### Identifying a crystal among crystals of space group P3m1 that contain silicon with a required shear modulus

Among 14 crystals of space group P3m1 that contain silicon, a crystal with a shear modulus of 14.35 GPa, within 3.00 GPa, is sought. The candidates are calculated individually with PET-OMat-S in UPET 0.3.1. The table below lists the mean nearest-neighbour distance of each candidate, taken from previous calculations.

```
candidate    mean nearest-neighbour distance (Å)
CoNi3SiGe                                 2.3442
SiPb3Se                                   2.8851
YAl2SiGe                                  2.6085
Al2Fe6Si3Sn                               2.4148
Co3SiGe                                   2.3208
Si6Ge5Sn                                  2.4354
Ni5Pt3Si4                                 2.3580
Si5Ge5Sn2                                 2.4477
Pt2RuMo3Si3                               2.5137
Si7GeC8                                   1.9015
Nb3Co2NiSi3                               2.3887
CoNiRuSi6                                 2.3382
Ti2Si3C5                                  1.9315
Fe6SiGe2Sn3                               2.4984
```

Earlier results for crystals of space group P3m1 that contain silicon show that those with a larger mean nearest-neighbour distance mostly have a lower shear modulus. This relation guides the choice of the next candidate. For the first candidate, Si7GeC8, the shear modulus comes out as 178.37 GPa. The value lies above the target. Moving to a larger mean nearest-neighbour distance, the next choice is SiPb3Se (mean nearest-neighbour distance: 2.8851 Å), with the result 9.48 GPa. The result is too low, so a crystal with a smaller mean nearest-neighbour distance is taken next: YAl2SiGe, with a mean nearest-neighbour distance of 2.6085 Å. It gives 40.46 GPa. For the target of 14.35 GPa, the mean nearest-neighbour distance should lie between 2.6085 Å and 2.8851 Å, according to the results obtained and the rule applied throughout the search. No untried candidate falls within that window, and the search therefore ends here without a result. The closest value, 9.48 GPa, was found for SiPb3Se.